Calculations with r2SCAN in VASP 6.6.1 are used to determine the strain along [100] under uniaxial stress at which OsSb2 (Pnnm) has a transverse strain of 0.7 %, within 0.1 %. Calculations are available only at -2, -1, +1 and +2 %, so the question can be answered only for these settings.

The search begins at -1 %, where the result is 0.3 %.

It is known that a crystal that is stretched in one direction usually shrinks across it. With the current value too low, the search therefore continues at -2 %, where the result is 0.6 %.

That value is acceptable, and the search is complete.